Crystals of two elements: a search by bulk modulus

Among 8 crystals of two elements, we want one whose bulk modulus comes to 64.3 GPa, within 4.0 GPa. The calculations use PBEsol in GPAW, one candidate at a time. Before we start, it helps to look at the volume per atom of each candidate. These values come from earlier calculations:

| candidate | structure | volume per atom (Å³) |
|---|---|---|
| Fe3Si | Cu3Au type | 11.1 |
| LaSn3 | Cu3Au type | 26.5 |
| TiSi | NiAs type | 16.4 |
| SrH2 | Pnma | 14.2 |
| Mg3Al | Cu3Au type | 20.6 |
| LaAl2 | cubic Laves | 21.9 |
| Cs2Te | P6_3/mmc | 46.0 |
| TiH2 | I4/mmm | 7.0 |

Here is a helpful pattern from earlier results: among crystals of two elements, the bulk modulus mostly falls as the volume per atom rises. So we let the volume per atom guide our choice.

For TiSi, the first one we try, the bulk modulus is 115.8 GPa.

Since the result is too high, the next candidate should have a larger volume per atom. We take LaAl2 (21.9 Å³) and get 71.8 GPa.

That is too high, so next we try a crystal with a larger volume per atom: LaSn3, whose volume per atom is 26.5 Å³. It gives 64.3 GPa.

This crystal meets the target of 64.3 GPa, so no more candidates need to be checked. In total the search took three runs.